**Screening crystals that contain gold by maximum zone-centre phonon frequency without LO shift**

Search among 9 crystals that contain gold for a maximum zone-centre phonon frequency without LO shift of 364.9 cm⁻¹, within 7.0 cm⁻¹. Each candidate is calculated separately with PET-MAD-S 1.6, using UPET. Known in advance for every candidate: the mean atomic mass.

\begin{tabular}{lrr}
\hline
candidate & structure & mean atomic mass (u) \\
\hline
CuAuPdSn2 & P3m1 & 121 \\
MgAuP & P4/nmm & 84 \\
ScZnAu & P6\_3/mmc & 102 \\
Zn3Ag3Au2 & P4mm & 114 \\
LuZrAu4 & C2/m & 176 \\
Cd2CuAuPb2 & F222 & 150 \\
Au2SnS3 & Imm2 & 101 \\
LiAuTe & P6\_3/mmc & 111 \\
Lu6CdAu & Pm-3 & 170 \\
\hline
\end{tabular}

For crystals that contain gold, earlier results indicate that the maximum zone-centre phonon frequency without LO shift is mostly lower where the mean atomic mass is higher. The choice of candidates follows this trend.

We start with Cd2CuAuPb2. The result is 169.5 cm⁻¹. The last result is too low, so the next candidate has a lower mean atomic mass: MgAuP, with 84 u. It gives 364.2 cm⁻¹. The result is within the tolerance, so this is the crystal that was looked for.